## Dependence of the minimum direct gap of Sr2ZrTiO6 (I4/m) on pressure

At which pressure does Sr2ZrTiO6 (I4/m) attain a minimum direct gap of 2.66 eV, within 0.01 eV? The question was addressed by a series of PBE calculations in the unnamed plane-wave code. The runs are restricted to the settings 0, 2, 4, 6 and 8 GPa.

The first setting tested was 4 GPa, giving 2.76 eV.

Being above the target, this value calls for a second run to show which way to go. At 0 GPa, 2.66 eV was obtained.

The required value of 2.66 eV is reproduced within the tolerance. No further settings were tried.